Which of these 12 crystals that contain arsenic has an effective hole mass of 2.10 mₑ, within 0.08 mₑ? We find out by calculating effective hole mass for one candidate after another with r2SCAN+rVV10 in VASP. The geometries come from an earlier relaxation with PBEsol.

Earlier calculations give us the minimum direct gap for each candidate, listed here:

| candidate | minimum direct gap (eV) |
|---|---|
| RbMg4ScAs4 (P2/m) | 0.83 |
| Al4Sb2AsP (Cm) | 1.29 |
| AlGa3AsP3 (Cm) | 1.92 |
| Al2AsP (R3m) | 2.53 |
| Ga5SbAs2P2 (I-4m2) | 0.86 |
| AlGa2AsP2 (P3m1) | 1.94 |
| Al5Ga2InSb2As6 (Pm) | 1.05 |
| Na3As2PI2 (Fmm2) | 1.32 |
| AuAsP2S7 (C2) | 1.39 |
| Ga4Sb2AsP (Cm) | 0.59 |
| AlGa5As6 (P3m1) | 1.03 |
| LuAsO4 (I4_1/amd) | 4.39 |

In crystals that contain arsenic, the trend from earlier results is that the effective hole mass is mostly larger where the minimum direct gap is larger. We'll let that guide the choice. Our first calculation is for Al5Ga2InSb2As6, and it gives 0.30 mₑ. Since the result is below the target, we pick Al2AsP with its larger minimum direct gap of 2.53 eV. That gives 0.34 mₑ. Too low. Next is LuAsO4, whose minimum direct gap is larger at 4.39 eV, and it gives 2.62 mₑ. Think of it as a window on minimum direct gap, from 2.53 eV up to 4.39 eV. The results so far, together with the rule behind the search, say the crystal for 2.10 mₑ belongs in there. No candidate we still have untried is inside the window. LuAsO4 is the closest, with 2.62 mₑ.